From 10 crystals of two elements, a crystal with a mean nearest-neighbour distance of 1.9455 Å, within 0.0300 Å, was sought. Each candidate was calculated individually with PBE in SIESTA.

The following table gives the mean atomic mass of each candidate, which was available beforehand.

| candidate | mean atomic mass (u) |
|---|---|
| Li3Al2 (R-3m) | 15.0 |
| SiGe (Cm) | 50.4 |
| MoAs (Pnma) | 85.4 |
| TiCu (CsCl type) | 55.7 |
| Ru2Si3 (P-4c2) | 57.3 |
| FeCo3 (Cu3Au type) | 58.2 |
| BaCa3 (Fm-3m) | 64.4 |
| ZrSi (Cmmm) | 59.7 |
| LiF (wurtzite) | 13.0 |
| HgSe (wurtzite) | 139.8 |

Among crystals of two elements, earlier results showed that the mean nearest-neighbour distance was mostly larger where the mean atomic mass was higher, and candidates were chosen accordingly. The initial candidate, ZrSi, gave a mean nearest-neighbour distance of 2.7457 Å. As the last result was too high, the search moved to a lower mean atomic mass and took LiF (13.0 u), giving 1.9026 Å. A straight line through the last two results placed the target at a mean atomic mass of about 15.4 u. Of the remaining candidates, Li3Al2 came closest (15.0 u) and gave 2.7381 Å. No further candidate was calculated. Taken together, the results and the search rule indicated mean atomic mass between 13.0 u and 15.0 u for the wanted crystal, yet no untried candidate had a value there. Of all the results, that of LiF came closest, with 1.9026 Å.